Sifting through films that contain tungsten in pursuit of a given surface energy

Calculations with PBEsol in the unnamed plane-wave code, made one candidate at a time, are used to find which of 15 films that contain tungsten reaches a surface energy of 1.70 J/m², within 0.10 J/m².

Previous calculations supply the mean nearest-neighbour distance of all the candidates, gathered in the table below.

```
candidate,crystal structure,film,mean nearest-neighbour distance (Å)
NbW8(100),I4/mmm,19.0 Å,2.684
TaWSi4(010),Cmmm,11.9 Å,2.559
WPbO4(001),I4_1/a,11.9 Å,1.910
NbWO4(100),Cmmm,10.5 Å,1.955
TiW(001),P2_1/m,5.1 Å,2.525
VW3Si6Ge2(100),C2/m,7.9 Å,2.528
Nb4WMo5(110),P4/mmm,6.8 Å,2.700
NbW2CN2(100),C2,12.1 Å,2.120
WPbS4(001),I4_1/a,3.9 Å,2.314
W2MoSiGe5(001),C2,6.7 Å,2.555
TiWO4(100),Pmma,5.9 Å,1.860
TaNb2WO8(010),Cmm2,7.0 Å,1.933
TiW7(010),Cmmm,6.7 Å,2.678
TaWMo2(110),Heusler,4.5 Å,2.580
Ta2W2CN3(11-20),P3m1,7.3 Å,2.104
```

For films that contain tungsten, past results indicate that the mean nearest-neighbour distance and the surface energy tend to rise together. A larger mean nearest-neighbour distance therefore points to a higher surface energy, which informs the next choice.

Beginning with TiWO4(100), we obtain a surface energy of 1.07 J/m². That is too low, so the next candidate should have a larger mean nearest-neighbour distance: NbWO4(100), with 1.955 Å. It gives 1.65 J/m². This crystal is the one the search set out to find.